In this exercise I search 15 crystals that contain silicon for a density of 11.21 g/cm³, within 0.20 g/cm³, calculating one candidate at a time with HSE06 in the unnamed plane-wave code.

The following table gives the known mean atomic mass of every candidate.

```
candidate    structure  mean atomic mass (u)
Zn2CdCo6Si3       Cmmm                  56.8
ZrNiSi2         Pmn2_1                  51.5
SiO2          P4_12_12                  20.0
Y2CdSiO6           R-3                  41.4
TiTaSi          P4/nmm                  85.6
Cu2SiTe3          Imm2                  89.7
WMoSi2C4          P3m1                  48.0
TaMoSi            Fmmm                 101.7
Lu2Si2O7          C2/m                  47.1
MoSi2           I4/mmm                  50.7
MgSiO3            Cmcm                  20.1
ZrTiSi2Ge2        F222                  56.8
ZnSiP2           P-4m2                  38.9
VMoSi2Ge2         Aem2                  58.1
SiGe5             Imm2                  65.2
```

To pick candidates, I rely on what earlier results show for crystals that contain silicon: those with a higher mean atomic mass mostly have a higher density. My first calculation is for SiO2, which gives 2.20 g/cm³. The result is below the target. I therefore choose Cu2SiTe3, with a higher mean atomic mass of 89.7 u, and get 5.66 g/cm³. This is too low, so I take a crystal with a higher mean atomic mass next: TaMoSi, whose mean atomic mass is 101.7 u. It gives 11.18 g/cm³. It matches the target of 11.21 g/cm³ within the tolerance, so this is the crystal I was looking for.